# Searching among crystals that contain aluminium for a target bulk modulus

Which of 11 crystals that contain aluminium has a bulk modulus of 121.8 GPa, within 4.0 GPa? To answer this, the bulk modulus was calculated one candidate at a time using MACE-MPA-0 in MACE.

For each of the candidates, the volume per atom had already been calculated previously, and the values are listed below.

| candidate | structure | volume per atom (Å³) |
|---|---|---|
| AlIn3Sb3As | R3m | 32.8 |
| AlInSe3 | R32 | 23.6 |
| Al5As4P | Cm | 22.8 |
| AlPO4 | I-4 | 16.4 |
| Ti3AlSi | Pm-3m | 19.0 |
| Al2CuAgS4 | I-4 | 20.2 |
| Al2CoCu2 | Imm2 | 12.7 |
| AlGaSe3 | Cc | 25.9 |
| Al3SbAs2 | Cmcm | 20.0 |
| LiAl10CuO16 | P2/m | 9.3 |
| Al2GaInSbAs3 | Cm | 26.4 |

For crystals that contain aluminium, earlier results indicate that a larger volume per atom usually goes together with a lower bulk modulus. This helped in deciding which candidate to try. The search begins with AlIn3Sb3As, for which the calculation gives 45.6 GPa. The result is too low, which points to a smaller volume per atom. The next candidate is therefore Al5As4P, with a volume per atom of 22.8 Å³, and it gives 86.9 GPa. According to a straight line through the last two results, a volume per atom of about 14.3 Å³ should meet the target. The closest of the remaining crystals is Al2CoCu2, with 12.7 Å³, which gives 122.9 GPa. This value is sufficiently close to the target, so this crystal is the one the search was aiming for.